Target: defect formation energy of 2.41 eV, within 0.10 eV, among 13 tellurium interstitials. Method PBEsol, program VASP, one candidate per run.

Earlier calculations give the maximum shift of a host atom of all candidates. They are collected in the following table.

```
candidate,crystal structure,defect,max. shift of a host atom (Å)
ZnHg2Te2Se,Imm2,"Te interstitial, cell of 31 atoms",2.887
SnPb4TeS4,Cm,"Te interstitial, cell of 31 atoms",0.949
Cd6TeSe5,R3,"Te interstitial, cell of 25 atoms",1.661
ZnCdTe2,I-42d,"Te interstitial, cell of 33 atoms",1.372
NaSbTe2,R-3m,"Te interstitial, cell of 29 atoms",1.135
MgCd3Te2Se2,Pm,"Te interstitial, cell of 33 atoms",1.428
Hg2TeSe,R3m,"Te interstitial, cell of 29 atoms",1.392
KLiTe,P4/nmm,"Te interstitial, +1.5% biaxial strain in the (001) plane, cell of 25 atoms",1.130
PtTe,R-3m,"Te interstitial, cell of 29 atoms",2.200
Y2TeO6,R-3,"Te interstitial, cell of 37 atoms",0.341
ZnTe,P6_3mc,"Te interstitial, cell of 37 atoms",1.325
ReMoTe2S2,Imm2,"Te interstitial, cell of 25 atoms",1.226
ReTeS,F-43m,"Te interstitial, cell of 25 atoms",1.331
```

The selection was guided by earlier results for tellurium interstitials, according to which those with a larger maximum shift of a host atom mostly have a lower defect formation energy.

1. For the Te interstitial in PtTe, taken first, the defect formation energy is found to be 1.26 eV.
2. Below target, hence a candidate with a smaller maximum shift of a host atom: the Te interstitial in MgCd3Te2Se2 (maximum shift of a host atom 1.428 Å) gives 1.46 eV.
3. Too low. Next is the Te interstitial in SnPb4TeS4, whose maximum shift of a host atom is smaller (0.949 Å). Result: 2.42 eV.

The crystal sought is therefore this one. No further candidates were examined.